Finding the biaxial strain in its plane that gives PbO (single layer) a target maximum zone-centre phonon frequency without LO shift

The target is a maximum zone-centre phonon frequency without LO shift of 465.1 cm⁻¹ for PbO (single layer), with a tolerance of 0.8 cm⁻¹. We vary the biaxial strain in its plane and compute each setting with PBEsol in VASP. We restrict the calculations to the settings 0, +0.5, +1 and +1.5 %, since the setup admits no others.

The first run, at 0 %, gives 480.3 cm⁻¹. With the first setting at the edge of the range and its value too high, the search has only one direction to go. It proceeds to +0.5 %, which gives 475.2 cm⁻¹. From a linear estimate through the last two points, the target lies at about +1.49 %. At the nearest setting, +1.5 %, we find 464.7 cm⁻¹. This lies within the tolerance, and the search ends after three runs.